Selecting from crystals that contain aluminium by maximum zone-centre phonon frequency without LO shift

The task is to find, among 12 crystals that contain aluminium, one whose maximum zone-centre phonon frequency without LO shift is 343.05 cm⁻¹ to within 20.00 cm⁻¹. Each candidate is calculated in turn with PET-MAD-S 1.6 in UPET 0.3.1. The following table gives the volume per atom for each candidate, as obtained in earlier calculations.

```
candidate    structure  volume per atom (Å³)
Al6GaAs6N           Cm                  20.6
AlGaBP3           P3m1                  17.4
Be2AlCuS4        I-42m                  16.4
Mg2AlTlBr8        Cmmm                  29.6
AlGa5N6             Cm                  11.2
AlIn2Sb2P         C2/m                  25.9
Hf3TiAl2C2        P3m1                  15.8
Al2Ga2InAs5       Imm2                  23.9
Al3CuIrMo3        P3m1                  15.6
Al3Ga3P2N4          Cm                  13.5
Al2In3As2P3        R3m                  24.6
YAl2InN4           I-4                  13.3
```

Earlier results for crystals that contain aluminium suggest a trend: a larger volume per atom usually comes with a lower maximum zone-centre phonon frequency without LO shift. The choice of candidates follows this trend. For AlGaBP3, our first candidate, the calculation gives 708.00 cm⁻¹. Since we are above the target, we move to a larger volume per atom. The candidate is Mg2AlTlBr8 (29.6 Å³), and it gives 309.04 cm⁻¹. To bring the result up, we pick a crystal with a smaller volume per atom, namely AlIn2Sb2P at 25.9 Å³. The calculation gives 453.62 cm⁻¹. After three runs, the search ends without a match. The results so far, together with the rule that guided the search, place the wanted crystal at a volume per atom between 25.9 Å³ and 29.6 Å³, but none of the untried candidates falls in that range. The closest result was that of Mg2AlTlBr8, at 309.04 cm⁻¹.